The strain along [001] under uniaxial stress at which AlP (zinc blende) reaches a desired mean nearest-neighbour distance

We look for the strain along [001] under uniaxial stress that brings the mean nearest-neighbour distance of AlP (zinc blende) to 2.3841 Å, within 0.0007 Å, using PBE calculations in VASP 6.6.1. We can compute the crystal only at -1.5, 0, +1.5 and +3 %.

We start at +3 % and obtain 2.3932 Å. The current value is too high. It is known that stretching a crystal usually moves its atoms apart, so the search shifts to 0 % and finds 2.3839 Å. The value falls inside the tolerance around the target, which ends the search after two runs. An interpolation between the runs places exactly 2.3841 Å near +0.06 %.